**Screening crystals that contain zirconium for a target mean nearest-neighbour distance**

We search 9 crystals that contain zirconium for one with a mean nearest-neighbour distance of 1.9213 Å within 0.0090 Å, calculating mean nearest-neighbour distance with PBEsol in the unnamed code for one candidate at a time.

For guidance, the already known mean atomic mass of the candidates is tabulated below.

| candidate | mean atomic mass (u) |
|---|---|
| Ba2ZrTiS6 (Fm-3m) | 61 |
| Zr3SnO8 (I-42m) | 43 |
| ZrTiN2 (Cm) | 42 |
| Ba2ZrSnO6 (P4/mmm) | 58 |
| ZrO2 (P4_2/nmc) | 41 |
| ZrMo3CN3 (P3m1) | 54 |
| ZrSi4C5 (P3m1) | 26 |
| ZrHf3In4N8 (I4mm) | 75 |
| ZrTiN2 (R-3m) | 42 |

Candidates are ordered using a trend found earlier for crystals that contain zirconium, in which a higher mean atomic mass mostly goes with a larger mean nearest-neighbour distance.

Initial candidate: ZrO2, with 2.0737 Å. This is above the target, so the next candidate has a lower mean atomic mass: ZrSi4C5, with a mean atomic mass of 26 u. It gives 1.9185 Å. As this result lies within tolerance of the target value, this crystal is the one sought.